## GaInO3 (Cm) and the biaxial strain in the (010) plane needed for a target minimum direct gap

At which biaxial strain in the (010) plane does the minimum direct gap of GaInO3 (Cm) reach 1.554 eV, within 0.009 eV? Calculations with PBEsol in VASP 6.6.1 answer this. We can compute the crystal only at -2.4, -1.6, -0.8 and 0 %.

We start at 0 % and obtain 1.483 eV. No setting lies past the first one, and that first run gives a value that is too low. The search therefore turns to the remaining side and tries −0.8 %, which produces 1.549 eV. This one is within the tolerance, and the search finishes.